# Which biaxial strain in the (0001) plane gives GaN (wurtzite) the strain normal to the plane I want

At which biaxial strain in the (0001) plane does the strain normal to the plane of GaN (wurtzite) reach 0.28 %, within 0.05 %? I answered this with PET-MAD-S 1.6+D3(BJ) calculations in UPET. Runs are possible at -1, -0.5, +0.5 and +1 % and at no other settings.

At +1 % the result is -0.48 %.

The result so far is too low. Since a crystal that is stretched in a plane usually gets thinner across it, I moved to +0.5 %, which gives -0.24 %.

The linear estimate from the last two points is about -0.58 %. I ran the closest available setting, -0.5 %, and got 0.25 %.

That is close enough to 0.28 %, so I ended the search here.